For NiRu (R-3m), the goal is a strain normal to the plane of 0.94 %, with a tolerance of 0.10 %. The setting to vary is the biaxial strain in the (0001) plane, and each run is a PET-OMat-S calculation in UPET. The available runs cover -1.6, -0.8, +0.8 and +1.6 % and nothing in between.

A first run at +1.6 % returns -0.95 %.

It is known that a crystal that is stretched in a plane usually gets thinner across it. With the current value too low, the search moves to -0.8 % and obtains 0.49 %.

A straight line through the last two runs reaches the target at about -1.55 %. The nearest available setting is -1.6 %, which gives 1.00 %.

This lies close enough to the target to end the search.